Searching films that contain arsenic for a given ionisation energy

This section looks for one among 10 films that contain arsenic with an ionisation energy of 5.44 eV, within 0.03 eV. Candidates are calculated one at a time with r2SCAN in VASP. The table below lists the mean nearest-neighbour distance of each candidate. These values come from earlier calculations.

\begin{tabular}{lrrr}
\hline
candidate & crystal structure & film & mean nearest-neighbour distance (Å) \\
\hline
CdGeAs2(110) & I-42d & 4.3 Å & 2.414 \\
KSn2AsBr2(11-20) & P-6m2 & 4.2 Å & 2.872 \\
InAs(11-20) & wurtzite & 4.3 Å & 2.587 \\
AlGa2Sb2As(11-20) & P3m1 & 4.2 Å & 2.507 \\
Ga4Sb3As(010) & Cm & 6.4 Å & 2.550 \\
MgCdAsCl(11-20) & P3m1 & 6.6 Å & 2.488 \\
BeSiAs2(110) & I-42d & 7.5 Å & 2.252 \\
CdSnAs2(110) & I-42d & 6.5 Å & 2.598 \\
Ga2InAs3(010) & Cmc2\_1 & 7.1 Å & 2.444 \\
AlIn2SbAs2(100) & Imm2 & 6.5 Å & 2.590 \\
\hline
\end{tabular}

Earlier work on films that contain arsenic gives a rule. A larger mean nearest-neighbour distance mostly means a lower ionisation energy. The search follows this rule.

The first calculation is for KSn2AsBr2(11-20). Its ionisation energy is 4.60 eV.

The result is too low. The next candidate is CdGeAs2(110), with a smaller mean nearest-neighbour distance of 2.414 Å. It gives 5.54 eV.

On a straight line through the last two points, the target lies at a mean nearest-neighbour distance of about 2.463 Å. Ga2InAs3(010), with 2.444 Å, is nearest among those left. Its result is 5.17 eV.

No crystal met the target. The search rule and the computed values together suggest a mean nearest-neighbour distance of 2.414 Å to 2.444 Å. Every untried candidate lies outside this range. In total, three runs were made. The closest result was 5.54 eV, obtained for CdGeAs2(110).